Here's the question. At what strain along [001] under uniaxial stress does the band gap of BaSrZr2O6 (Pmm2) reach 3.36 eV, within 0.01 eV? We answer it with LDA calculations in Quantum ESPRESSO. The structures weren't relaxed with the same method. That was done beforehand with PBEsol. Runs are possible at -3, -1.5, 0, +1.5 and +3 %. That's the full list.

The first run is at 0 %, and it gives 3.21 eV.

The value is too low. To see which way it moves, we need a second run. At −1.5 % it's 3.16 eV.

A linear estimate from the last two runs says about +4.5 %. Closest available is +3 %. It gives 3.35 eV.

That is within the tolerance. We stop here.